# Screening crystals that contain arsenic for a given mean nearest-neighbour distance

The question here is which of 10 crystals that contain arsenic has a mean nearest-neighbour distance of 2.586 Å, within 0.020 Å. The mean nearest-neighbour distance was calculated with LDA in ABINIT 10.8.3, for one candidate at a time.

Before the search, the mean atomic mass of each candidate was already available. It is listed below.

<table>
<tr><th>candidate</th><th>structure</th><th>mean atomic mass (u)</th></tr>
<tr><td>LiZnAs</td><td>half-Heusler</td><td>49.1</td></tr>
<tr><td>Al2InAsP2</td><td>I-4m2</td><td>50.9</td></tr>
<tr><td>Ga4SbAs3</td><td>I-42m</td><td>78.2</td></tr>
<tr><td>LiCdAs</td><td>half-Heusler</td><td>64.8</td></tr>
<tr><td>B3AsP2</td><td>P3m1</td><td>28.2</td></tr>
<tr><td>B3Sb2As</td><td>P3m1</td><td>58.5</td></tr>
<tr><td>AlIn2Sb2As</td><td>P3m1</td><td>95.8</td></tr>
<tr><td>TaAs</td><td>I4_1md</td><td>127.9</td></tr>
<tr><td>BaRu2As2</td><td>I4/mmm</td><td>97.9</td></tr>
<tr><td>LiBeAs</td><td>P4/nmm</td><td>30.3</td></tr>
</table>

Among crystals that contain arsenic, a higher mean atomic mass mostly goes with a larger mean nearest-neighbour distance, according to earlier results. This guides which candidate to try next. The search begins with LiZnAs. Its mean nearest-neighbour distance is 2.509 Å. The result falls short of the target, which points to a crystal with a higher mean atomic mass. For B3Sb2As, with 58.5 u, the value is 2.141 Å. The rule of thumb fails for B3Sb2As, whose result lies further from the target. The mean atomic mass alone does not determine the outcome, so we proceed with further candidates. Since the result is too low, we moved to a higher mean atomic mass and calculated BaRu2As2 (97.9 u), obtaining 2.597 Å. That matches the target of 2.586 Å, so this is the crystal sought, found after three runs.